**Looking among crystals of space group P3m1 for one with a given Young's modulus**

The search covers 15 crystals of space group P3m1, looking for a Young's modulus of 78 GPa within 2 GPa, and each candidate is calculated individually with rVV10 in the unnamed code. Here are the values of volume per atom for the candidates, all from earlier calculations:

```
candidate   volume per atom (Å³)
HfSnSeS3                  24.098
Sc5InSbN5                 16.990
Mo4Te7Se                  25.874
W3MoSe2S6                 19.250
InGe2BiS5                 23.479
GePbSe3                   26.167
ZrSnSeS3                  24.259
W4Te3Se3S2                22.432
Mo2Te3Se                  25.181
TiSnSeS3                  22.658
Ga3InS4                   23.485
W4TeS7                    19.471
Si4Se7S                   21.899
Zr2Te3Se                  30.324
Ga4TeSe3                  27.233
```

In earlier results for crystals of space group P3m1, those with a larger volume per atom have mostly had a lower Young's modulus, and this guides the choice here. The first candidate is Zr2Te3Se, and its Young's modulus comes out at 35 GPa. The result is too low, so a crystal whose volume per atom is smaller comes next. That is Ga3InS4 (23.485 Å³), which gives 49 GPa. Being too low, this calls for a candidate with a volume per atom that is smaller. W3MoSe2S6, at 19.250 Å³, gives 91 GPa. Following a linear estimate based on the last two results, a volume per atom near 20.561 Å³ should hit the target. Among the candidates left, W4TeS7 (19.471 Å³) is nearest and gives 93 GPa. This is a step away from the target for W4TeS7, which the rule of thumb did not predict, so the volume per atom is not the whole story. The search continues with the remaining candidates. Being too high, this calls for a candidate with a volume per atom that is larger. W4Te3Se3S2, at 22.432 Å³, gives 78 GPa. This is the one we were after, which ends the search after five runs.